Which of 12 crystals that contain calcium has a mean nearest-neighbour distance of 2.666 Å, within 0.050 Å? Each candidate is calculated in turn. The calculations use PBEsol+D3(BJ) in SIESTA. For all candidates, the mean atomic mass is known in advance. The values follow.

```
candidate   structure  mean atomic mass (u)
CaMgZn4As4       P2/m                  62.6
SrCa2P2O8        R-3m                  27.5
Ca3P2O8          R-3m                  23.9
Ca4Te3Se        Pm-3m                  77.8
Ca2TeSe        P4/mmm                  71.7
Ca2MgO3         P-3m1                  25.4
Ca2In2O5         Ima2                  43.3
CaS         rock salt                  36.1
CaMg2Bi2        P-3m1                 101.3
CaCdS2O8         Amm2                  28.7
Ca4TeSe3        Pm-3m                  65.6
Ca3AsPO8          R3m                  27.2
```

Among crystals that contain calcium, a higher mean atomic mass mostly goes with a larger mean nearest-neighbour distance. Earlier results show this. The choice of candidate follows from it.

The first candidate is Ca2TeSe. Its mean nearest-neighbour distance comes out at 3.011 Å. This lies above the target. The search moves to a lower mean atomic mass. The candidate is Ca4TeSe3 (65.6 u), and it gives 2.957 Å. Linear estimate: the target lies at a mean atomic mass of about 32.7 u. Among those left, CaS is closest, with 36.1 u. It gives 2.789 Å. Too high. The next pick is CaCdS2O8, whose mean atomic mass is lower, at 28.7 u. The result is 1.631 Å. No crystal was found. By the guiding rule, the mean atomic mass should lie between 28.7 u and 36.1 u. None of the remaining candidates has a mean atomic mass in that window. The nearest value was 2.789 Å, for CaS. The target was 2.666 Å.